Search among crystals that contain beryllium for a target bulk modulus

The aim was to find which of 16 crystals that contain beryllium had a bulk modulus of 44.96 GPa, within 2.00 GPa. The bulk modulus was calculated for one candidate at a time with PBEsol in VASP 6.6.1. Earlier calculations had already given the volume per atom of every candidate. These values are listed below.

```
candidate       structure  volume per atom (Å³)
Be2Ge        antifluorite                12.644
BeCdSeS               R3m                20.675
BeSnP2              I-42d                19.528
Be2Cd2TeSe3          P3m1                23.686
ZnBe3Se2S2            R3m                16.834
BaBe2As2           I4/mmm                19.151
Zn3BeSe4            P-43m                20.938
MgBe3Te4            P-43m                24.793
ZrBeSi           P6_3/mmc                14.254
BeCd3Se2S2           P3m1                23.625
BeHg2Te3             P3m1                30.308
BeTe            rock salt                18.674
BeHgS2                R3m                19.274
Be3CdTe3Se           Pmm2                23.415
Be2SiSnP4             I-4                17.963
Zn2BeSeS2            Imm2                18.370
```

For crystals that contain beryllium, a larger volume per atom had mostly gone with a lower bulk modulus in earlier results, and this was used to decide which candidate to try.

Be3CdTe3Se came first and gave a bulk modulus of 57.93 GPa.

This was too high, so a crystal with a larger volume per atom came next: MgBe3Te4, whose volume per atom was 24.793 Å³. It gave 52.68 GPa.

Being too high, the result pointed to a larger volume per atom. BeHg2Te3 (30.308 Å³) was calculated next and gave 45.33 GPa.

The crystal sought had been found, after three runs.